**Searching over the pressure for a target mean nearest-neighbour distance in Pd8SiPb3 (P-6m2)**

We wish to determine the pressure that brings the mean nearest-neighbour distance of Pd8SiPb3 (P-6m2) to 2.5665 Å, to within 0.0020 Å. The calculations are made in VASP with PBEsol. It should be kept in mind that runs are possible at 0, 4, 8 and 12 GPa and at no other settings.

A first calculation is made at 0 GPa. The result is 2.6125 Å. Our result is too high, and we use what is known to decide the next step. As pressure usually brings the atoms closer together, the appropriate setting is 8 GPa. With it we obtain 2.5802 Å. A linear estimate from the last two runs places the target near 11.4 GPa. The closest setting we can use is 12 GPa, and there the result is 2.5653 Å. With this result the target is met within the tolerance. In total the search required three runs.

Each run mentioned in this section appears in the table below, in chronological order.

| pressure (GPa) | mean nearest-neighbour distance (Å) |
|---|---|
| 0 | 2.6125 |
| 8 | 2.5802 |
| 12 | 2.5653 |